Screening crystals that contain barium for a specified band gap

Sought: one of 12 crystals that contain barium with a band gap of 4.348 eV, within 0.200 eV. Candidates are calculated one at a time with HSE06@PBE in GPAW. All calculations used structures relaxed earlier with PBEsol. The following table gives the known mean atomic mass of each candidate.

\begin{tabular}{lrr}
\hline
candidate & structure & mean atomic mass (u) \\
\hline
BaPS3 & P2\_1/c & 53 \\
BaSrZr2O6 & Pmm2 & 50 \\
Ba2SO & P4/mmm & 81 \\
Ba5As3H & P6\_3/mcm & 101 \\
BaZr3Pb2O9 & Amm2 & 65 \\
BaZrGe2O7 & Imma & 44 \\
Ba2MgTeO6 & Fm-3m & 52 \\
BaCO3 & P6\_3/mmc & 39 \\
BaSrO2 & P4/mmm & 64 \\
Ba3SrTaNbS9 & P3m1 & 71 \\
BaMg2BiAs & C2/m & 94 \\
BaSr3F8 & C2/m & 46 \\
\hline
\end{tabular}

For crystals that contain barium, earlier results link a higher mean atomic mass to a smaller band gap in most cases. The choice follows this rule.

The first candidate is BaSrO2, with a band gap of 3.699 eV. The value lies below the target, so BaPS3 is chosen for its lower mean atomic mass, 53 u. It yields 4.218 eV. That is close enough to the target, and this crystal is the one looked for.